# Biaxial strain in the (0001) plane needed to reach a target density for MgZnO2 (R-3m)

For MgZnO2 (R-3m), runs with MACE-MPA-0 in MACE search for the biaxial strain in the (0001) plane that brings the density to 5.32 g/cm³, within 0.02 g/cm³. Runs are possible only at -4.5, -3, -1.5 and 0 %.

At 0 %, the first run gives 5.10 g/cm³. So far the result is too low. Because stretching a crystal usually lowers its density, the search turns to -3 %. The run there gives 5.33 g/cm³. This falls within the tolerance, so the search for 5.32 g/cm³ ends with two runs. For exactly 5.32 g/cm³, interpolation gives about -2.87 %.